## Worked exercise: finding the share of S replaced by Se that gives MoS2 (single layer) a chosen mean nearest-neighbour distance

We want the share of S replaced by Se at which MoS2 (single layer) has a mean nearest-neighbour distance of 2.53 Å. A deviation of up to 0.01 Å is acceptable. The calculations use Stillinger-Weber in LAMMPS. Only the settings 0, 25, 50, 75 and 100 % are available for the calculations.

A first calculation at 75 % yields 2.46 Å.

This is too low. One run alone does not tell us which way to go, so we try 25 %. It gives 2.40 Å.

The value moved away from the target. So the next run is at 100 %, in the opposite direction. The result is 2.53 Å.

That is close enough to 2.53 Å. No further run is needed.